The question was which of 10 crystals that contain silver had a band gap of 3.74 eV, within 0.20 eV. We calculated the band gap one candidate at a time, with mBJ in VASP 6.6.1. The geometries came from an earlier relaxation with PBE.

This was the mean atomic mass we already knew for each candidate:

| candidate | structure | mean atomic mass (u) |
|---|---|---|
| LuAgF4 | R-3m | 60 |
| LiAgF2 | P6_3/mmc | 38 |
| InAgS2 | I-42d | 72 |
| Ag3PSe3 | R3c | 84 |
| AgBiSe2 | R-3m | 119 |
| NaAgH2S2 | Pccm | 33 |
| Ga2Ag2SeS3 | C2 | 66 |
| Cs2GaAgF6 | Fm-3m | 56 |
| K2AgSb | Cmcm | 77 |
| Ag3SbSe3 | R3c | 97 |

The choice was guided by earlier results for crystals that contain silver, where those with a higher mean atomic mass mostly had a smaller band gap.

1. Our first calculation was for AgBiSe2 and gave a band gap of 0.75 eV.
2. It was too low, so we went for a crystal with a lower mean atomic mass. That was InAgS2, at 72 u, and it came out at 1.38 eV.
3. The value was too low. Next came NaAgH2S2, a crystal with a lower mean atomic mass (33 u), and it gave 3.81 eV.

This was the crystal we wanted, so we stopped there.